Which of these 16 crystals of space group P2/m comes to a Young's modulus of 496.5 GPa, within 10.0 GPa? Each is calculated in turn with PET-OMat-S using UPET.

Earlier calculations give the volume per atom of each candidate:

```
candidate    volume per atom (Å³)
CaGa2C2                    14.914
Fe2Co2NiPd3                12.973
CoNi2Pt3                   13.359
Co3AuSn4                   18.613
Fe2NiPt                    12.713
Zr2HfTiN4                  11.445
CuAuPd                     15.181
Co2Ni4PdPt                 12.141
AlCu2Ag                    14.143
BaNiPdAs2                  21.718
Cr3RuAs4                   16.225
CrMoSb4                    23.377
MnMoB8                      7.902
BaCaCd4Sb4                 31.660
Co2NiRuSi8                 13.613
CoNiPd2                    13.311
```

For crystals of space group P2/m, previous calculations show a trend: as the volume per atom rises, the Young's modulus mostly falls. A larger volume per atom therefore suggests a lower Young's modulus.

First comes Fe2NiPt, whose Young's modulus is 212.6 GPa. The result is below the target. We turn to MnMoB8, whose volume per atom is smaller at 7.902 Å³, and obtain 498.5 GPa. This result lies within the tolerance, which identifies the crystal being searched for.